Crystals that contain germanium screened for effective electron mass

To identify a crystal with an effective electron mass of 0.93 mₑ (tolerance 0.02 mₑ) among 10 crystals that contain germanium, candidates were calculated sequentially with GLLB-SC in GPAW. The input structures were relaxed with r2SCAN prior to this work.

Values of band gap for each candidate, from earlier calculations, are listed below.

```json
[
  {"candidate": "Ge2SiN4", "structure": "Cc", "band gap (eV)": 4.287},
  {"candidate": "Si5Ge7N16", "structure": "P1", "band gap (eV)": 5.150},
  {"candidate": "Si4GeSn", "structure": "C222_1", "band gap (eV)": 0.791},
  {"candidate": "GeSnS4", "structure": "I-4", "band gap (eV)": 3.841},
  {"candidate": "MgGeAs2", "structure": "I-42d", "band gap (eV)": 1.613},
  {"candidate": "K2GeF6", "structure": "Fm-3m", "band gap (eV)": 10.913},
  {"candidate": "Si11Ge5", "structure": "Pm", "band gap (eV)": 0.813},
  {"candidate": "Zn4SiGeSn2N8", "structure": "P1", "band gap (eV)": 2.341},
  {"candidate": "Zr3Ge3N8", "structure": "C2", "band gap (eV)": 3.406},
  {"candidate": "Si4GePbN8", "structure": "Pm", "band gap (eV)": 3.047}
]
```

Earlier results for crystals that contain germanium show that those with a larger band gap mostly have a larger effective electron mass. This guides the choice of candidates.

The first candidate is Zr3Ge3N8. Its effective electron mass comes out as 0.78 mₑ. Too low. Moving to a larger band gap, the next run is Si5Ge7N16 (band gap 5.150 eV), with a result of 0.36 mₑ. For Si5Ge7N16, the value shifted in the wrong direction. The band gap therefore does not determine the result alone, and further candidates are needed. Since the value is below the target, K2GeF6 is chosen next for its larger band gap of 10.913 eV. It yields 0.93 mₑ. This is the required crystal. The search is complete after three runs.